Which strain along [010] under uniaxial stress brings the uniaxial stress of Sb2SeSI2 (Pmn2_1) to 0.6 GPa, give or take 0.1 GPa? The answer comes from MACE-MPA-0+D3(BJ) calculations in MACE. The data set covers -2.4, -1.2, +1.2 and +2.4 % and no intermediate settings.

First, at −2.4 %: −0.7 GPa. The value so far is too low. Since more stretching needs more tensile stress, the next run uses −1.2 %, which gives −0.3 GPa.

The last two runs, joined by a straight line, point to about +1.5 %. The nearest setting available is +1.2 %, and it gives 0.3 GPa. Drawing a straight line through the last two results puts the target near +2.4 %. The closest setting on offer, +2.4 %, gives 0.6 GPa. With the target of 0.6 GPa met within the tolerance, the search ends.